## Setting the mean nearest-neighbour distance of TiN (rock salt) by adjusting the strain along [111] under uniaxial stress

Using GFN1-xTB in tblite, we look for the strain along [111] under uniaxial stress that brings the mean nearest-neighbour distance of TiN (rock salt) to 2.094 Å, within 0.001 Å. Only the settings -3.6, -2.4, -1.2 and 0 % are available for runs.

At -1.2 %, the first value obtained is 2.090 Å. As stretching a crystal usually moves its atoms apart, and the result so far is too low, 0 % is tried next. It yields 2.093 Å. That meets the target: at 0 %, the value is 2.093 Å, close enough to 2.094 Å, after two runs in all.